Identifying a crystal with a chosen electron affinity among single layers

Among 13 single layers, the aim is an electron affinity of 4.6 eV (tolerance 0.1 eV). Candidates are calculated one by one using PBEsol in GPAW. These calculations start from structures relaxed with PBE. The candidates and their band gap, as obtained in earlier calculations, are:

```
candidate,band gap (eV)
TiSn3SeS7,0.5
ScFeCl6,0.8
Bi4Se3S3,0.8
BiSb3Te4Se2,0.6
Ti3Se5S,0.5
Ga3Se2S,1.9
MgAu2SiS4,1.9
ScBi2SbTe4Se2,0.9
CdHgBr4,2.2
MgHgBr4,2.1
GaS,2.3
VReS4,1.1
SnBiSbSe4,0.5
```

Guided by earlier results for single layers, in which the electron affinity is mostly smaller where the band gap is larger, the search proceeds accordingly.

Starting with Ga3Se2S, we obtain an electron affinity of 4.0 eV.

To raise the result, the search moves to a smaller band gap with VReS4 (1.1 eV), which gives 4.6 eV.

With the target of 4.6 eV met, this crystal is the one sought, found after two runs.